Which biaxial strain in the (001) plane gives Al2Ga4SbAs4P (C2) a strain normal to the plane of -1.213 %, within 0.200 %? Runs with GFN1-xTB in tblite settle it. The available settings are -2, -1, +1 and +2 %, and no others.

The first run, at -2 %, gives 2.104 %. The current result is too high. Because a crystal that is stretched in a plane usually gets thinner across it, the step goes to -1 %. It gives 1.066 %. A straight line through the last two results points to roughly +1.2 %. We take +1 %, the nearest setting available, and get -1.093 %. That meets the target -1.213 % within the tolerance. Search complete after three runs.